The target is an effective hole mass of 1.50 mₑ for TiGe3O8 (C2/m), with a tolerance of 0.01 mₑ. The biaxial strain in the (010) plane is varied, and each setting is calculated with r2SCAN in VASP. Only the values -1, 0, +1 and +2 % can be sampled in the calculations.

At 0 %, the first run gives 1.45 mₑ. Too low so far. To find the direction, a second run is made at +2 %, giving 1.55 mₑ. A linear estimate from the last two runs puts the target near +1.0 %. The closest setting is +1 %. It gives 1.50 mₑ. This meets the target of 1.50 mₑ within the tolerance. The search ends.